For ZrHfSiO6 (P2), the change in volume per atom depends on pressure. The aim is a value of -2.167 %, within 0.100 %. The calculations are done with PET-MAD-S 1.6 in UPET. The settings at which a calculation may be performed are restricted to 0.5, 1, 1.5 and 2 GPa.

The search begins at 1.5 GPa. There the value is -1.831 %. Too high so far. One point cannot show the trend. The next run is at 1 GPa, and it gives -1.227 %. Draw a straight line through the last two results. It meets the target near 1.78 GPa. The closest setting is 2 GPa, which gives -2.426 %. No setting meets the target of -2.167 %. The target lies between the results for 1.5 GPa and 2 GPa. These two settings are neighbours. Neither result is within the tolerance. The closest is 2 GPa, at -2.426 %. A straight line between the two results reaches -2.167 % at about 1.78 GPa.